### Finding the biaxial strain in the (0001) plane at which SrPtTeO6 (P312) reaches a set minimum direct gap

I search for the biaxial strain in the (0001) plane that gives SrPtTeO6 (P312) a minimum direct gap of 4.07 eV (tolerance 0.03 eV), calculating with r2SCANh+SOC in the unnamed plane-wave code. Before these calculations I had relaxed all crystal structures with r2SCAN. I can only run the calculations at -4.5, -3, -1.5 and 0 %.

Starting point: −1.5 %, giving 3.75 eV.
Too low. With a single run I cannot tell the direction, so I make a second run at 0 %, which gives 3.56 eV.
From a straight line through the last two runs the target should lie at about −4.0 %. At −4.5 %, the closest I can use, I get 4.09 eV.
That is inside the tolerance, and I need no further runs.